At which pressure does the lattice parameter c of Al2PBr (R-3m) come to 19.460 Å, within 0.010 Å? We answered this with LDA calculations in SIESTA. Only 0, 0.5, 1, 1.5 and 2 GPa are available as settings for the runs.

The first run, at 0.5 GPa, gives 19.633 Å.

The current result is too high. Because pressure usually shortens the lattice parameters, the search moved to 1.5 GPa, which gave 19.519 Å.

From a straight line through the last two results, the target lies at about 2.02 GPa. At 2 GPa, the closest setting, the value is 19.464 Å.

This meets the target within the tolerance. The search required three runs.

The table summarizes the runs described above in chronological order.

```
pressure (GPa)	c (Å)
0.5	19.633
1.5	19.519
2	19.464
```